For WMoSe2S2 (single layer), the aim is a mean nearest-neighbour distance of 2.4737 Å within 0.0008 Å, reached by varying the biaxial strain in its plane. The runs use PBE in GPAW. Calculations are available only at the settings 0, +0.75, +1.5 and +2.25 %.

A first calculation at 0 % yields 2.4580 Å. It is known that stretching a crystal usually moves its atoms apart. As the result so far is too low, the search moves to +1.5 %, where the value is 2.4686 Å. Following a straight line through the two latest results leads to about +2.22 %. The nearest setting, +2.25 %, produces 2.4742 Å. This is within the tolerance, and the search ends after three runs.